### Step by step: choosing the biaxial strain in the (10-10) plane for a wanted minimum direct gap in ZnHgS2 (P3m1)

Our goal was a minimum direct gap of 1.364 eV, within 0.006 eV, for ZnHgS2 (P3m1). The question was which biaxial strain in the (10-10) plane gave this, and we found out by calculation with HSE06@PBE in GPAW. Before these calculations, the crystal structures had been relaxed with PBEsol. We could only run calculations at -1, -0.5, 0, +0.5 and +1 %, so we limited the search to these settings.

The first run, at 0 %, gave 1.454 eV.
We were above the target and did not yet know the direction, so we tested -1 %. The result was 1.475 eV.
That step took us away from the target. We went the other way, to +1 %, and got 1.365 eV.
Since this was close enough to the target of 1.364 eV, no further runs were needed.